We determine the share of Be replaced by Ga for which the lattice parameter c of TiBe (CsCl type) comes to 5.462 Å, within 0.020 Å, by a sequence of calculations with r2SCAN in VASP 6.6.1. At settings other than 0, 33.3, 66.7 and 100 %, no runs could be done.

A first run is made at 66.7 %. It gives 5.359 Å. This value is too low. Since a single run does not indicate in which direction to proceed, a second run is made at 33.3 %. It gives 5.230 Å. Drawing a straight line through the two most recent results gives an estimate of about 93 %. At the nearest available setting, 100 %, the value is 5.460 Å. With this value the tolerance is met, and the search is complete.